# Searching crystals of two elements for a target minimum optical phonon frequency

The aim was to identify which of 12 crystals of two elements had a minimum optical phonon frequency of 108.9 cm⁻¹ within 10.0 cm⁻¹. Candidates were calculated one after the other with HISS in the unnamed plane-wave code. The following table lists the candidates together with their volume per atom, taken from earlier calculations.

```
candidate,volume per atom (Å³)
CoSi2 (fluorite),12.2
MoAs (P6_3/mmc),15.6
Au2Pt (Immm),16.6
TiS2 (rutile),19.3
Na3N (ReO3 type),25.7
SnO2 (rutile),11.8
MoP (P6_3/mmc),13.9
Zr3In (I4/mmm),22.6
ZnS (P6_3mc),19.6
TiSi (NiAs type),14.5
NbSe (NiAs type),17.3
BN (wurtzite),5.8
```

For crystals of two elements, earlier results indicated that the minimum optical phonon frequency was mostly lower when the volume per atom was larger. The choice of candidates followed this trend.

The first candidate was SnO2, with a calculated minimum optical phonon frequency of 139.3 cm⁻¹.

Since the value exceeded the target, the next candidate was chosen with a larger volume per atom. The calculation for CoSi2 (12.2 Å³) yielded 346.6 cm⁻¹.

Against the expected tendency, CoSi2 gave a value further from the target. The volume per atom was therefore not the only factor, and the search went on. To lower the result, we selected Zr3In, whose volume per atom of 22.6 Å³ was larger, and obtained 122.2 cm⁻¹.

The value lay above the target, and the search moved to a larger volume per atom. The candidate Na3N, with a volume per atom of 25.7 Å³, gave 106.6 cm⁻¹.

This crystal was therefore identified as the one sought, and the search ended after four runs.